## Candidate search by density across crystals of space group I4/mmm

Question: which of 10 crystals of space group I4/mmm has a density of 4.170 g/cm³, within 0.200 g/cm³? The density is calculated for one candidate at a time with revPBE in SIESTA 5.4.2.

Known values of mean atomic mass for all candidates are given in the following table.

| candidate | mean atomic mass (u) |
|---|---|
| In | 114.82 |
| BaRu2As2 | 97.86 |
| Sc4AlN5 | 27.68 |
| Al2Mo | 49.97 |
| BaAl4 | 49.05 |
| WSi2 | 80.00 |
| Sr3V2O7 | 39.73 |
| TiH2 | 16.63 |
| Pt2Si | 139.41 |
| BaPd2As2 | 100.00 |

Earlier results for crystals of space group I4/mmm show that those with a higher mean atomic mass mostly have a higher density. This guides the choice of candidates.

A first calculation for In returns 6.605 g/cm³. The value is above target. A lower mean atomic mass should help, so WSi2 (mean atomic mass 80.00 u) was run next and gives 9.634 g/cm³. WSi2 goes against the rule of thumb, showing that mean atomic mass does not fully determine the result. Further candidates follow. With the result too high, the search moves to TiH2, whose mean atomic mass is 16.63 u, a lower value. It yields 3.767 g/cm³. Drawing a straight line through the last two points places the target near a mean atomic mass of 20.98 u. Sc4AlN5 (27.68 u) is nearest among those left and gives 4.116 g/cm³. That matches the target of 4.170 g/cm³, and the search ends after four runs.